At which strain along [1-100] under uniaxial stress does the volume per atom of NiPtTe2 (P-3m1) come to 20.82 Å³, within 0.01 Å³? I settle this with PBE calculations in CP2K. The set of settings I can compute is fixed to -1.5, -0.75, 0, +0.75 and +1.5 %, and no other setting can be checked.

The first run, at 0 %, gives 20.86 Å³.

The result so far is too high. Since stretching a crystal usually gives it more volume, I move to -1.5 %, which gives 20.80 Å³.

A straight line through the last two runs reaches the target at about -1.00 %. The nearest available setting is -0.75 %, which gives 20.83 Å³.

With this the target is met, and I close the search after three runs.